## Crystals of space group I-42m: identification of a crystal with a specified formation energy

Calculations with r2SCAN in VASP 6.6.1 were performed for one candidate at a time, to identify which of 9 crystals of space group I-42m has a formation energy of -0.707 eV/atom within 0.100 eV/atom. The candidates and their mean nearest-neighbour distances, as obtained in earlier calculations, are as follows.

```
candidate   mean nearest-neighbour distance (Å)
VCu3Se4                                  2.3509
GaCu2AgSe4                               2.4152
LuScAl2O6                                1.9301
Mg2InCuS4                                2.3780
TiCu2HgS4                                2.3300
NbCu3S4                                  2.2922
Cu3PTe4                                  2.5413
ZnBeSi2As4                               2.2995
LaTi2O6                                  2.0052
```

Earlier results for crystals of space group I-42m show that those with a larger mean nearest-neighbour distance mostly have a higher formation energy. This trend guided the choice of candidates.

For LaTi2O6, the first candidate, the calculated formation energy is -3.192 eV/atom.

This is below the target, so a crystal with a larger mean nearest-neighbour distance was chosen next: VCu3Se4, whose mean nearest-neighbour distance is 2.3509 Å. It gives -0.435 eV/atom.

Linear estimate: a mean nearest-neighbour distance of about 2.3168 Å. Nearest remaining candidate: TiCu2HgS4, with 2.3300 Å. Result: -0.723 eV/atom.

The result matches the target of -0.707 eV/atom within the tolerance, so this is the crystal sought.